We search 14 crystals of four elements for one with a transverse speed of sound of 3.920 km/s to within 0.070 km/s, running SevenNet-l3i5+D3(BJ) calculations in SevenNet one candidate at a time.

Earlier work has given us the volume per atom for all candidates, shown in the following table.

| candidate | structure | volume per atom (Å³) |
|---|---|---|
| LaY2ScO6 | R3 | 14.2 |
| SiGe2Sn3N8 | Cm | 11.5 |
| AlGa4As4P | Cm | 22.3 |
| LaAgSeO | P3m1 | 23.1 |
| HfSi2SnO8 | I-4m2 | 10.8 |
| Ba2SnPbO6 | Fm-3m | 15.4 |
| BaSrCl2F2 | Imma | 21.8 |
| YGaIn4N6 | P3 | 15.3 |
| LaY2AlO6 | R3 | 12.8 |
| SiGeSn2O8 | I-4m2 | 11.3 |
| ScAl2GaN4 | P4mm | 9.4 |
| NaLaSn2O6 | P4/mmm | 13.4 |
| BaSrSO | R3m | 23.9 |
| GaIn4BN6 | P3 | 13.0 |

Earlier results give us a hint for crystals of four elements. Those whose volume per atom is larger mostly have a transverse speed of sound that is lower, so we pick candidates with that in mind.

The search begins with Ba2SnPbO6, which gives 3.186 km/s. We need to go up, so we try a smaller volume per atom: SiGe2Sn3N8 at 11.5 Å³, which gives 3.938 km/s. This crystal is the one we were looking for, and the search stops here.